# Tuning the uniaxial stress of Nb4N3 (I4/mmm) by strain along [110] under uniaxial stress

Target: a uniaxial stress of -6.0 GPa ± 0.6 GPa for Nb4N3 (I4/mmm). Parameter varied: strain along [110] under uniaxial stress. Method: r2SCAN, VASP. The available settings are limited to -1.5, -0.75, +0.75 and +1.5 %, and each run uses one of these.

First setting: +1.5 %. Result: 5.8 GPa.

At this stage the result is too high, and more stretching needs more tensile stress. Setting -0.75 % is therefore run next. It gives -3.1 GPa.

Estimate (straight line through the last two runs): about -1.48 %. Next run at -1.5 %, nearest available. Result: -6.2 GPa.

The value is within the tolerance, which ends the search after three runs.